# Searching crystals of space group R32 for a given mean nearest-neighbour distance

The target is a mean nearest-neighbour distance of 2.4519 Å, with a tolerance of 0.0400 Å, among 12 crystals of space group R32. Each candidate is calculated separately with PET-OMat-S in UPET.

The table below gives the known mean atomic mass of each candidate.

```
candidate,mean atomic mass (u)
Au5Sn,183.93
LaAl2FeO6,34.47
VW2N3,76.77
Al5Mo,38.48
Nb5Mo3,94.05
Cu5Sn,72.74
Ag5Sn,109.68
HgGeO3,64.24
SrTi2B2O7,26.41
Ta3P2C,102.80
TaW2N3,98.44
ZnAu5,175.04
```

In earlier results for crystals of space group R32, the mean atomic mass and the mean nearest-neighbour distance mostly rise together. A higher mean atomic mass therefore points to a larger mean nearest-neighbour distance, and that guides the choice.

The first candidate is Au5Sn, with a mean nearest-neighbour distance of 2.9427 Å.

The result is above the target, so I moved to a crystal with a lower mean atomic mass, namely Ag5Sn at 109.68 u. It gives 2.9577 Å.

This run on Ag5Sn did not follow the expected trend, so the mean atomic mass is not the only thing that counts. The search continues. To bring the value down, the next candidate has a lower mean atomic mass: HgGeO3 (64.24 u). The result is 2.0159 Å.

A linear estimate from the last two points places the target near a mean atomic mass of 85.28 u. The nearest candidate left is VW2N3 (76.77 u), which gives 2.1450 Å.

Drawing a straight line through the last two results gives a mean atomic mass of roughly 106.56 u. The closest remaining match is Ta3P2C at 102.80 u, with a result of 2.4343 Å.

With this result inside the tolerance, the search is complete after five runs.